Finding the strain along [11-20] under uniaxial stress that gives HgS (wurtzite) a chosen density

Calculations with PET-MAD-S 1.6 in UPET 0.3.1 are used to answer one question: at which strain along [11-20] under uniaxial stress does HgS (wurtzite) reach a density of 7.40 g/cm³, within 0.01 g/cm³? The choice is restricted. Runs are possible at -3.6, -2.4, -1.2 and 0 %, and not at values in between.

The search begins at −3.6 %, and this run gives 7.46 g/cm³. Here the result is too high. Since stretching a crystal usually lowers its density, we can tell where to look rather than guess. The next run uses −2.4 %, and it yields 7.43 g/cm³. The last two runs define a straight line. It meets the target at about −1.2 %, so we take the nearest setting, −1.2 %. The result is 7.40 g/cm³. That is close enough to 7.40 g/cm³, and we can stop here.

Here are all the runs from this text, set out in order. The first row is the first run made.

| strain (%) | density (g/cm³) |
|---|---|
| −3.6 | 7.46 |
| −2.4 | 7.43 |
| −1.2 | 7.40 |